At which biaxial strain in the (001) plane does the in-plane stress of ScAlN2 (P4/mmm) reach 9.18 GPa, within 1.00 GPa? We answer this with PET-MAD-S 1.6 calculations in UPET. The search is limited to -2.4, -1.2, +1.2 and +2.4 %. Runs at other settings are not possible.

A first calculation at +1.2 % returns 5.09 GPa. The value so far is too low. Since more stretching needs more tensile stress, the next setting is +2.4 %. It gives 9.39 GPa. That matches 9.18 GPa within the tolerance, and the search is done. An interpolation between runs puts exactly 9.18 GPa at about +2.34 %.